At which biaxial strain in the (0001) plane does the band gap of Al2AsP (R3m) equal 1.321 eV, within 0.010 eV? PBE calculations in GPAW 26.7.0 are used to answer this. The crystal structures had been relaxed with PBEsol before these calculations. Runs are available at -1, -0.5, 0, +0.5 and +1 % and at no intermediate or further settings.

The first calculation is done at 0 % and gives 1.396 eV. Because the value is too high and one point does not give the direction, the next run is at -1 %. The result is 1.300 eV. The results at -1 % and 0 % enclose the target. A run at -0.5 %, which lies between these settings, gives 1.351 eV. Since -1 % and -0.5 % are neighbours and their results bracket 1.321 eV without either falling within the tolerance, no setting satisfies the search. The nearest result, 1.300 eV, belongs to -1 %. By linear interpolation the target would be reached at about -0.79 %.